We want to find the pressure at which AlGa3B2N6 (Cm) has a mean nearest-neighbour distance of 1.6966 Å, within 0.0010 Å. To find it, we use calculations with MACE-MPA-0, carried out in MACE. Calculations are available only at the following settings: 0, 2.5, 5 and 10 GPa.

At 0 GPa, the first calculation gives 1.7029 Å. The value so far is too high. Since pressure usually brings the atoms closer together, the next setting should lie on the side this indicates, so we try 5 GPa. It gives 1.6917 Å.

Taking the last two runs and joining them with a straight line, we expect the target at roughly 2.8 GPa. The closest available setting, 2.5 GPa, gives 1.6972 Å. The search therefore ends after three runs, since the result is within the tolerance.

All the runs discussed so far appear in the table below, listed in the order they were done.

```
pressure (GPa)  mean nearest-neighbour distance (Å)
0                                            1.7029
5                                            1.6917
2.5                                          1.6972
```